We wish to determine the biaxial strain in the (001) plane that brings the minimum direct gap of TaN (I4_1md) to 1.052 eV, to within 0.010 eV. The calculations are made in CP2K with rev-vdW-DF2. It should be mentioned that the crystal structures were taken from an earlier relaxation with r2SCAN. It should be kept in mind that runs are possible at -2, -1, 0, +1 and +2 % and at no other settings.

Our starting point is -1 %, which gives 1.024 eV. Because the value is too low and one run gives no sense of direction, we make a second run, at +1 %. This gives 0.838 eV. The change went the wrong way. A run on the other side, at -2 %, yields 1.057 eV. Since this value is close enough to the target of 1.052 eV, the search is complete. It took three runs. An interpolation between the runs suggests that the value of exactly 1.052 eV corresponds to roughly -1.85 %.